Calculations with r2SCAN+rVV10 in the unnamed code are used to identify which of 11 sheets that contain selenium reaches a minimum direct gap of 1.03 eV, within 0.05 eV, by taking the candidates one at a time.

The table below lists, for each candidate, the mean nearest-neighbour distance obtained in earlier calculations.

| candidate | form | mean nearest-neighbour distance (Å) |
|---|---|---|
| Ge2SnSe3S3 | single layer | 2.493 |
| Ge2Sb4Te7Se | single layer | 2.933 |
| In2SeS | single layer | 2.553 |
| Bi3SbTe5Se | single layer | 2.975 |
| AgBiP2Se6 | single layer | 2.328 |
| HfSe2 | single layer | 2.669 |
| BiSb5Te6Se3 | 2 layers | 2.980 |
| GaInSe2 | 3 layers | 2.514 |
| Ga2Bi2Te2SeS3 | single layer | 2.613 |
| GeBi2Te2Se2 | single layer | 2.902 |
| Bi2Sb2Te2SeS3 | single layer | 2.771 |

For sheets that contain selenium, earlier results suggest that the mean nearest-neighbour distance and the minimum direct gap tend to move in opposite directions: a larger mean nearest-neighbour distance mostly comes with a smaller minimum direct gap. This guides the choice of candidates. The first candidate is In2SeS, and its minimum direct gap comes out as 2.26 eV. Being above the target, the result points toward a larger mean nearest-neighbour distance, so we calculate BiSb5Te6Se3 (2.980 Å) and find 0.64 eV. From the last two points, a straight line reaches the target at a mean nearest-neighbour distance of about 2.877 Å. We therefore calculate GeBi2Te2Se2, whose mean nearest-neighbour distance of 2.902 Å is closest, and obtain 0.81 eV. The linear estimate based on the two most recent results is a mean nearest-neighbour distance of about 2.801 Å. Bi2Sb2Te2SeS3 comes closest among the remaining crystals, at 2.771 Å, and gives 0.85 eV. Since the value lies below the target, we turn to a crystal with a smaller mean nearest-neighbour distance, namely HfSe2 with 2.669 Å, and obtain 1.80 eV. At this point the search comes to an end without finding the crystal it was after. Both the guiding rule and the earlier results indicate a mean nearest-neighbour distance between 2.669 Å and 2.771 Å, but among the candidates not yet tried there is none whose mean nearest-neighbour distance lies between these bounds. The closest of the computed values was that of Bi2Sb2Te2SeS3, namely 0.85 eV.